Target: a density of 5.98 g/cm³, within 0.20 g/cm³, from a pool of 9 crystals of space group R-3m. Each run covers one candidate, using LDA in VASP. Known values of mean atomic mass for all candidates:

```
candidate  mean atomic mass (u)
ZnGeN2                    41.51
Hf2CN                     95.75
K2TaNbO6                  44.80
GeSnTe2                  111.63
TaCo12Mo3                 73.50
CoNi3Si8                  38.31
CaSi2                     32.08
TaVS2                     74.00
Y2ScAlN4                  38.22
```

The choice is guided by earlier results for crystals of space group R-3m: where the mean atomic mass is higher, the density is mostly higher as well.

For GeSnTe2, the first candidate, the result is 6.64 g/cm³. Too high. Moving to a lower mean atomic mass, we try Hf2CN (95.75 u) and get 13.73 g/cm³. The rule of thumb fails for Hf2CN, whose result moved away from the target. Mean atomic mass is not everything, so we keep going. With the result too high, we turn to CaSi2, which has a lower mean atomic mass (32.08 u). Result: 2.57 g/cm³. A straight line through the last two results puts the target at a mean atomic mass of about 51.53 u. Of the candidates left, K2TaNbO6 comes nearest with 44.80 u, and it gives 5.99 g/cm³. With this result, the crystal that was looked for is found after four runs.